The task is to find a crystal among 11 crystals of two elements whose maximum zone-centre phonon frequency without LO shift is 574 cm⁻¹. A deviation of 20 cm⁻¹ is allowed. We calculate one candidate after another with r2SCAN in the unnamed code. We start from known values. The table shows the mean nearest-neighbour distance of each candidate, taken from earlier calculations.

```json
[
  {"candidate": "HgO", "structure": "R3m", "mean nearest-neighbour distance (Å)": 2.2219},
  {"candidate": "Pd3Mo", "structure": "I4/mmm", "mean nearest-neighbour distance (Å)": 2.7190},
  {"candidate": "WN2", "structure": "P-6m2", "mean nearest-neighbour distance (Å)": 1.6401},
  {"candidate": "Au3Pt2", "structure": "R-3m", "mean nearest-neighbour distance (Å)": 2.8405},
  {"candidate": "Ga2Te3", "structure": "Imm2", "mean nearest-neighbour distance (Å)": 2.5993},
  {"candidate": "TaCu2", "structure": "P6/mmm", "mean nearest-neighbour distance (Å)": 2.4997},
  {"candidate": "ThRu2", "structure": "cubic Laves", "mean nearest-neighbour distance (Å)": 2.8544},
  {"candidate": "TaC", "structure": "WC type", "mean nearest-neighbour distance (Å)": 2.2671},
  {"candidate": "SnF3", "structure": "Fm-3m", "mean nearest-neighbour distance (Å)": 2.0279},
  {"candidate": "In4C3", "structure": "R-3m", "mean nearest-neighbour distance (Å)": 2.2338},
  {"candidate": "Pt2W", "structure": "I4/mmm", "mean nearest-neighbour distance (Å)": 2.7358}
]
```

Among crystals of two elements, a larger mean nearest-neighbour distance mostly goes with a lower maximum zone-centre phonon frequency without LO shift. This is known from earlier results. It guides the choice of candidates.

We begin with HgO, which gives 287 cm⁻¹. We are below the target. Next is WN2, with a smaller mean nearest-neighbour distance of 1.6401 Å. Its result is 1083 cm⁻¹. A straight line through the last two results puts the target at a mean nearest-neighbour distance of about 2.0121 Å. Of the remaining candidates, SnF3 comes nearest, with 2.0279 Å. It gives 566 cm⁻¹. This is the crystal we were looking for. The search stops here.